This section reports on a search among 10 crystals that contain oxygen for one with a minimum direct gap of 2.7 eV, with a tolerance of 0.1 eV. Each candidate is calculated in turn with PBE+D3(BJ) in CP2K. The geometries were not relaxed in the present calculations. They had been relaxed earlier with PBE. The search can draw on the mean atomic mass, which is known for each candidate and listed below.

```json
[
  {"candidate": "Al2O3 (R3m)", "mean atomic mass (u)": 20.39},
  {"candidate": "LiGe2BiO6 (P4/mmm)", "mean atomic mass (u)": 45.72},
  {"candidate": "CO2 (P6_222)", "mean atomic mass (u)": 14.67},
  {"candidate": "Ca2MgZn3O6 (R3)", "mean atomic mass (u)": 33.05},
  {"candidate": "SnO2 (P6_222)", "mean atomic mass (u)": 50.24},
  {"candidate": "MgCd2O3 (Cmc2_1)", "mean atomic mass (u)": 49.52},
  {"candidate": "Mg2ZnO3 (Immm)", "mean atomic mass (u)": 27.00},
  {"candidate": "ZnSnO3 (R-3)", "mean atomic mass (u)": 46.42},
  {"candidate": "CsLiTeO4 (I-4)", "mean atomic mass (u)": 47.35},
  {"candidate": "GaInO3 (I4/mcm)", "mean atomic mass (u)": 46.51}
]
```

The choice among the candidates draws on earlier results for crystals that contain oxygen, in which those with a higher mean atomic mass mostly have a smaller minimum direct gap.

The first candidate is CO2, whose minimum direct gap comes out as 6.1 eV. The result lies above the target. Accordingly, LiGe2BiO6 was selected, whose mean atomic mass of 45.72 u is higher. Its calculation yielded 1.4 eV. A linear estimate from the last two results suggests a mean atomic mass of roughly 37.13 u. The closest remaining candidate is Ca2MgZn3O6, with 33.05 u, whose calculation yielded 1.7 eV. Since the value falls short of the target, the next candidate was chosen with a lower mean atomic mass. This is Mg2ZnO3, at 27.00 u, and the result was 3.3 eV. The search has concluded without a match. On the basis of the results so far and the rule that guided the search, the wanted crystal should have a mean atomic mass between 27.00 u and 33.05 u, but none of the untried candidates falls in that interval. The closest result was that of Mg2ZnO3, at 3.3 eV.